For SrCaSn (Pnma), the lattice parameter c should reach 9.173 Å, within 0.020 Å. The share of Sn replaced by Ge needed is found with vdW-DF-C09 in SIESTA. Calculations are available only at 0, 25, 50, 75 and 100 %.

Starting at 0 %, the value is 9.507 Å. At the first setting, which lies at one end of those available, the value is too high. It follows that the next candidate is 25 %. This run gives 9.396 Å. By a straight line through the last two points the target lies at about 75 %. The run at 75 %, nearest to it, gives 9.174 Å. That lies close enough to the target of 9.173 Å, and the search stops here.